Search over share of Ge replaced by Si for a given lattice parameter a of LaRu3Ge2 (P6/mmm)

This search determines the share of Ge replaced by Si that gives LaRu3Ge2 (P6/mmm) a lattice parameter a of 5.615 Å within 0.001 Å. Each run is a PBEsol calculation in VASP 6.6.1. Only the following settings can be computed: 0, 25, 50, 75 and 100 %.

The initial run is at 50 %. It gives 5.605 Å. Since the result is too low and the direction of change is unknown from one point, a run at 75 % is added. It yields 5.604 Å.

Since the last step moved the value away from the target, the next setting is 0 %, on the opposite side. The result is 5.615 Å. With this result the target of 5.615 Å is met within the tolerance, after three runs in total.